# Selection of a crystal with a required bulk modulus from crystals of space group P-6m2

This entry records the search for a crystal, among 10 crystals of space group P-6m2, with a bulk modulus of 99.20 GPa, within 10.00 GPa. The bulk modulus is calculated with PET-OMAD-S in UPET, one candidate at a time.

The table below shows the mean nearest-neighbour distance of each candidate, as obtained in earlier calculations.

| candidate | mean nearest-neighbour distance (Å) |
|---|---|
| CsSr2AsI2 | 3.336 |
| HfNbN2 | 2.211 |
| RbSr2AsI2 | 3.311 |
| Al3Rh | 2.591 |
| ZrHfNb2N4 | 2.210 |
| MgCdAsCl | 2.621 |
| KSr2AsI2 | 3.277 |
| Al3Pt | 2.653 |
| Sc5AlN6 | 2.100 |
| GaIr2Bi | 2.612 |

Earlier results for crystals of space group P-6m2 show that those with a larger mean nearest-neighbour distance mostly have a lower bulk modulus. This trend guides the choice of the next candidate.

The first candidate is GaIr2Bi, whose bulk modulus comes out as 147.52 GPa. With the value too high, Al3Pt is chosen next for its larger mean nearest-neighbour distance of 2.653 Å. The calculation returns 105.39 GPa. This lies within the tolerance around the target of 99.20 GPa, so this crystal is the one sought. The search required two runs.